**Tuning the density of states near the Fermi level of ScNbFe2Mo2 (Imm2) by strain along [010] under uniaxial stress**

At which strain along [010] under uniaxial stress does the density of states near the Fermi level of ScNbFe2Mo2 (Imm2) reach 1.13 states/eV per atom, within 0.01 states/eV per atom? Calculations with PBEsol in GPAW 26.7.0 answer this. Calculations can be done at -1, -0.5, 0, +0.5 and +1 % and at no other setting.

At 0 %, the first run gives 1.08 states/eV per atom. With the value too low and the direction unknown after one run, the next run is at +0.5 %. It yields 1.06 states/eV per atom.

A straight line through the two latest results crosses the target near -1.25 %. The closest available setting is -1 %, and it yields 1.13 states/eV per atom. This is within the tolerance, and the search ends.